The Fermi velocity of Li (bcc) as a function of biaxial strain in the (001) plane

The aim was to find the biaxial strain in the (001) plane at which Li (bcc) has a Fermi velocity of 9.28 ×10⁵ m/s, to within 0.01 ×10⁵ m/s, using r2SCAN calculations in the unnamed code. The available runs are restricted to -4.5, -3, -1.5 and 0 %, and intermediate settings were not computed.

The search began at -3 %, where the value is 9.17 ×10⁵ m/s. As the result is too low and the direction is not yet known, a second run at -4.5 % followed, giving 9.03 ×10⁵ m/s. The last two runs, joined by a straight line, suggest roughly -1.8 %, and the nearest setting we could use, -1.5 %, yields 9.28 ×10⁵ m/s. This lies within the tolerance around the target of 9.28 ×10⁵ m/s, so the search ends after three runs.